Search among crystals of space group P2/m for a chosen effective electron mass

The aim is to find, among 8 crystals of space group P2/m, a crystal whose effective electron mass is 0.510 mₑ to within 0.010 mₑ. The effective electron mass was computed with r2SCAN in VASP 6.6.1, one candidate at a time. Before these calculations, the structures were relaxed with a different method, PBE+D3(BJ).

The following table lists the band gap of each candidate, taken from earlier calculations.

| candidate | band gap (eV) |
|---|---|
| HfPtS4 | 0.9 |
| BiSbTe3 | 0.3 |
| GeSn3Se8 | 0.3 |
| PtSnSe2S2 | 0.4 |
| GeSnS4 | 1.1 |
| ZrTiN2Cl2 | 1.3 |
| ZrPtS4 | 0.8 |
| InAgI4 | 0.8 |

In earlier results for crystals of space group P2/m, the band gap and the effective electron mass mostly rise together, so that a larger band gap goes with a larger effective electron mass. We use this to pick candidates.

1. The first candidate is HfPtS4, whose effective electron mass comes out as 0.433 mₑ.
2. The value lies below the target. A crystal with a larger band gap is therefore next: GeSnS4, whose band gap is 1.1 eV. It gives 0.511 mₑ.

The search is complete: this is the crystal being looked for.